Among 8 crystals that contain lithium, I looked for one with a band gap of 3.180 eV (within 0.200 eV), calculating the candidates one after another with PBEsol+D3 in SIESTA. These calculations start from structures that had already been relaxed with PBEsol. Below are the candidates together with their mean atomic mass, which is known already.

| candidate | structure | mean atomic mass (u) |
|---|---|---|
| Sr3LiAsO6 | R-3c | 40.1 |
| NaLiAs2Se4 | Cm | 62.0 |
| LiAlO2 | P4_12_12 | 16.5 |
| LiInF4 | Pbcn | 33.0 |
| NaLiP2Se4 | Cm | 51.0 |
| Li6MgF8 | Fm-3m | 14.5 |
| LiH2ClO | Cmcm | 12.1 |
| LiGa2AgS4 | I-42m | 47.8 |

Since earlier results for crystals that contain lithium show that a higher mean atomic mass mostly comes with a smaller band gap, that relation is used to decide which candidate to try.

1. For the first candidate, LiH2ClO, the calculated band gap is 5.568 eV.
2. That is too high, so the next candidate should have a mean atomic mass that is higher: Sr3LiAsO6, with 40.1 u. It gives 2.854 eV.
3. The last two results, joined by a straight line, suggest a mean atomic mass of about 36.7 u. That makes LiInF4 the next choice, with 33.0 u, and it returns 4.003 eV.

Unfortunately this one ends without a hit. Every result so far, read together with the rule that steered the search, points to a mean atomic mass between 33.0 u and 40.1 u, and none of the candidates we haven't tried yet lies in that range. For the record, Sr3LiAsO6 came closest to 3.180 eV with 2.854 eV.